## Searching over the strain along [001] under uniaxial stress for a target density in BiClO (P4/nmm)

Using GPAW 26.7.0 with LDA, we search for the strain along [001] under uniaxial stress at which the density of BiClO (P4/nmm) equals 8.10 g/cm³ within 0.01 g/cm³. Calculations are possible at -2, -1, 0, +1 and +2 %, but not at any setting in between.

A first run at 0 % yields 8.15 g/cm³. Our value is too high. It is known that stretching a crystal usually lowers its density, so the search continues with +2 %. This gives 8.05 g/cm³. A linear estimate from the last two runs puts the target at about +1.0 %. The nearest setting we can use is +1 %, giving 8.10 g/cm³. This is within the tolerance, so the search stops here.